# How to screen films that contain titanium for a target density of states near the Fermi level

This search goes through 16 films that contain titanium to find one with a density of states near the Fermi level of 0.59 states/eV per atom, within 0.02 states/eV per atom. The density of states near the Fermi level is calculated with r2SCAN in the unnamed plane-wave code, one candidate at a time.

From earlier calculations we already know the mean nearest-neighbour distance of each candidate. The table lists them.

| candidate | crystal structure | film | mean nearest-neighbour distance (Å) |
|---|---|---|---|
| ZrTiSi2(010) | Pmn2_1 | 20.3 Å | 2.520 |
| TiNiSi4(11-20) | R-3m | 3.6 Å | 2.295 |
| Ti2CN(11-20) | R-3m | 7.5 Å | 2.049 |
| Ti2CoNi2Si4(11-20) | P3m1 | 7.7 Å | 2.296 |
| TiMoC2(11-20) | P-6m2 | 3.6 Å | 1.987 |
| TiW7(010) | Cmmm | 6.7 Å | 2.693 |
| TiW2(010) | Cmmm | 20.2 Å | 2.682 |
| Ti4GaTl(10-10) | – | 8 Å, Tl at the surface | 2.579 |
| TiWO4(100) | I-4m2 | 5.8 Å | 1.852 |
| Hf2Ti2PdSi6Ge(100) | – | 9 Å, Pd at the surface | 2.529 |
| TiNiGe2(100) | Pmn2_1 | 7.7 Å | 2.453 |
| TiMo2Si6(001) | C222 | 6.5 Å | 2.506 |
| Ti2Pd(101) | I4/mmm | 11.8 Å | 2.677 |
| TiVC2(110) | P4/mmm | 12.6 Å | 2.062 |
| Ti2PdSi2Ge(010) | – | 9 Å, Pd at the surface | 2.549 |
| TiMoN(100) | Imma | 8.3 Å | 2.021 |

What do earlier results for films that contain titanium tell us? Mostly, a larger mean nearest-neighbour distance goes together with a higher density of states near the Fermi level, and we will let this guide the choice.

As a first try, TiW7(010) gives 0.97 states/eV per atom. That is too high, so next is a crystal with a smaller mean nearest-neighbour distance: TiNiSi4(11-20), at 2.295 Å. It gives 0.42 states/eV per atom. From the last two results, a linear estimate points to a mean nearest-neighbour distance of roughly 2.418 Å. We try TiNiGe2(100), whose mean nearest-neighbour distance of 2.453 Å is nearest, and obtain 0.59 states/eV per atom. This crystal matches the target, which ends the search after three runs.